This protocol describes a search for the volume per atom at which the band gap of CuCl (zinc blende) equals 0.81 eV within 0.01 eV. All runs use r2SCAN in VASP 6.6.1. Each run must use one of the settings 18.501, 18.605, 19.222, 19.903 and 20.555 Å³. Other settings are not available.

At 18.605 Å³, the first calculation gives 1.03 eV. The result lies above the target. Since one run gives no direction, we probe at 19.903 Å³ and get 0.88 eV. A straight line through the last two runs reaches the target at about 20.51 Å³. The nearest available setting is 20.555 Å³, which gives 0.82 eV. Since this value is within the tolerance, we stop here, after three runs.